### Screening films with (110) faces for a target surface energy

Which of these 11 films with (110) faces has a surface energy of 1.510 J/m², within 0.100 J/m²? The surface energy is calculated with MACE-MPA-0 in MACE, one candidate at a time.

The table below lists the mean nearest-neighbour distance of each candidate, taken from earlier calculations.

```
candidate      crystal structure    film  mean nearest-neighbour distance (Å)
Cs2PbCl6(110)              Fm-3m   3.8 Å                                2.810
HfN(110)               rock salt  12.7 Å                                2.212
ScN(110)               rock salt  15.8 Å                                2.158
Ga2NiPt(110)              P4/mmm   4.2 Å                                2.544
CoNi2Cu(110)                Pmm2   8.0 Å                                2.433
Nb2GaRh(110)                Pmmm  11.6 Å                                2.752
GaSb(110)            zinc blende   4.3 Å                                2.637
Fe3NiB2(110)                Fmm2   5.4 Å                                2.073
RbKIBr(110)               P4/mmm  10.4 Å                                3.500
PtSi(110)                   Pnma   6.1 Å                                2.389
Ta3Co2Mo(110)               Fmm2   8.6 Å                                2.479
```

Among films with (110) faces, a larger mean nearest-neighbour distance has mostly gone with a lower surface energy in earlier results. That is a useful guide for picking the next candidate.

The search starts with ScN(110), which gives 2.553 J/m². That is above the target. Next comes Ga2NiPt(110), with a larger mean nearest-neighbour distance of 2.544 Å, and it gives 0.697 J/m². The last two results, joined by a straight line, suggest a mean nearest-neighbour distance of about 2.375 Å. Next is therefore PtSi(110), at 2.389 Å, the nearest remaining candidate, giving 1.361 J/m². The value falls short, so the search turns to HfN(110), whose mean nearest-neighbour distance is smaller at 2.212 Å. Its result is 2.383 J/m². After four runs, the search ends without a match. The results so far and the rule that guided the search point to a mean nearest-neighbour distance between 2.212 Å and 2.389 Å, but none of the untried candidates falls in that range. The closest result was that of PtSi(110), at 1.361 J/m².